# Screening crystals of space group I-4m2 for a chosen band gap

Which of 11 crystals of space group I-4m2 has a band gap of 1.47 eV, within 0.06 eV? We calculate the band gap one candidate at a time with MS2 in GPAW 26.7.0. The relaxed structures come from r2SCAN.

For all candidates, the mean atomic mass is known in advance:

```
candidate,mean atomic mass (u)
GeSb2Te2Se2,104
Sc2GeTe2Se2,82
AlIn2AsP2,66
Ge5Sn,80
MgZn2O3,34
CaZn2O3,36
AlGa2AsP2,51
CsLiAu2Cl6,75
Cd3TeS2,88
AlB2AsP2,31
Ga3As2N,62
```

Among crystals of space group I-4m2, mean atomic mass and band gap mostly move in opposite directions: a higher mean atomic mass tends to mean a smaller band gap. This guides our choice.

We calculate Sc2GeTe2Se2 first and get 0.31 eV.

Since the result is too low, the next candidate has a lower mean atomic mass: CaZn2O3, at 36 u, giving 1.47 eV.

CaZn2O3 meets the target with 1.47 eV. The search took two runs.